For MoSe2 (P6_3/mmc), the question is which strain along [11-20] under uniaxial stress brings the minimum direct gap to 1.503 eV, within 0.006 eV. Runs with PBE in FLEUR settle it. The geometry of each crystal comes from an earlier relaxation with PBE+D3(BJ), which is a different method from the one used here. Calculations are available only at the following settings: -1.5, -0.75, 0, +0.75 and +1.5 %.

At 0 %, the starting point, the result is 1.459 eV. Since the value is too low and a single run gives no direction, a further run follows at +0.75 %. It gives 1.429 eV.

A straight line through the last two runs reaches the target at about -1.10 %. The nearest setting available is -0.75 %, which gives 1.486 eV. By a linear estimate from the two latest runs the target lies at about -1.20 %, so the next run is made at -1.5 %, the nearest setting available. It gives 1.514 eV. The available settings do not allow the target of 1.503 eV to be met within the tolerance. The two neighbouring settings -1.5 % and -0.75 % bracket it, and -1.5 % comes nearer, with 1.514 eV. A straight line between their results meets the target at about -1.21 %.

For reference, the runs are gathered below in the sequence in which they were performed.

```
strain (%)  minimum direct gap (eV)
0                             1.459
0.75                          1.429
-0.75                         1.486
-1.5                          1.514
```